Among 12 crystals of space group R3, we look for one with a minimum optical phonon frequency of 179 cm⁻¹, to within 5 cm⁻¹. Calculations use PET-OMat-S in UPET 0.3.1, one candidate per run.

For each candidate, the bulk modulus from earlier calculations is listed here.

| candidate | bulk modulus (GPa) |
|---|---|
| AlNi2SbO6 | 186.62 |
| MgTi2CoO6 | 164.03 |
| Co3NiSn4 | 116.18 |
| Ir3RuSn4 | 170.81 |
| Fe3RuSi4 | 209.08 |
| FeRuBi2O6 | 104.10 |
| ScAlFe2O6 | 188.57 |
| TaWMoP3 | 206.95 |
| FeIr3Sn4 | 153.61 |
| ScAl5N6 | 175.54 |
| Ru4SiGe3 | 172.35 |
| Li2NbBiO6 | 103.53 |

We choose candidates with one rule in mind: in earlier results for crystals of space group R3, those with a higher bulk modulus mostly had a higher minimum optical phonon frequency.

1. The calculation for TaWMoP3, our first candidate, gives a minimum optical phonon frequency of 146 cm⁻¹.
2. The result is below the target, which points to a crystal with a higher bulk modulus. For Fe3RuSi4, with a bulk modulus of 209.08 GPa, the value obtained is 182 cm⁻¹.

This is the crystal we were looking for, so the search ends here.